Which of 12 crystals that contain cadmium has a density of 10.424 g/cm³, within 0.200 g/cm³? To answer this, the density is calculated for one candidate at a time with PBE in VASP. The mean atomic mass is already known for every candidate and is listed below.

<table>
<tr><th>candidate</th><th>structure</th><th>mean atomic mass (u)</th></tr>
<tr><td>ZnCd2SnO4</td><td>P4mm</td><td>59.11</td></tr>
<tr><td>Cd2SeSO8</td><td>Pm</td><td>38.65</td></tr>
<tr><td>ZnCdSn2Sb4</td><td>I-4</td><td>112.78</td></tr>
<tr><td>Cd3Se2S</td><td>Cc</td><td>87.87</td></tr>
<tr><td>CdPd</td><td>CsCl type</td><td>109.41</td></tr>
<tr><td>Mg2Cd4SeS5</td><td>P3m1</td><td>61.46</td></tr>
<tr><td>Cd3SeC</td><td>Pmmm</td><td>85.64</td></tr>
<tr><td>Zn2Cd2SeS3</td><td>Fmm2</td><td>66.34</td></tr>
<tr><td>Mg2Cd2HgTe5</td><td>P3m1</td><td>111.20</td></tr>
<tr><td>MgCd2O3</td><td>P3m1</td><td>49.52</td></tr>
<tr><td>EuLu3Cd2Hg2</td><td>P-4m2</td><td>162.86</td></tr>
<tr><td>Hf2Cd</td><td>I4/mmm</td><td>156.46</td></tr>
</table>

Previous results show a trend within crystals that contain cadmium: a higher mean atomic mass mostly goes with a higher density. The search uses this to choose.

First in line is ZnCdSn2Sb4. Its calculated density is 5.444 g/cm³.

The value is below the target. Moving to a higher mean atomic mass, the search turns to EuLu3Cd2Hg2 (162.86 u), which gives 10.499 g/cm³.

This crystal is therefore the one sought, and the search ends.